Question: at what share of Ni replaced by Pt is the formation energy of MnFeNi5Pd (Amm2) equal to -0.0974 eV/atom, within 0.0090 eV/atom? Method: MACE-MPA-0 calculations with MACE. Keep in mind that runs can be done at 0, 40, 60, 80 and 100 % and nowhere in between.

We start at 100 % and get -0.2773 eV/atom. The first result, taken at an end of the range, was too low. That leaves settings on one side only, so we go on with 80 %, which yields -0.2614 eV/atom. That step went the right way but not far enough, so we go on to 40 %. It gives -0.2043 eV/atom. Closer, but not there yet, so the next run goes on to 0 %: -0.0960 eV/atom. So the answer is 0 %, where the result is -0.0960 eV/atom. That took four runs. For exactly -0.0974 eV/atom, interpolation between the runs gives about 0.5 %.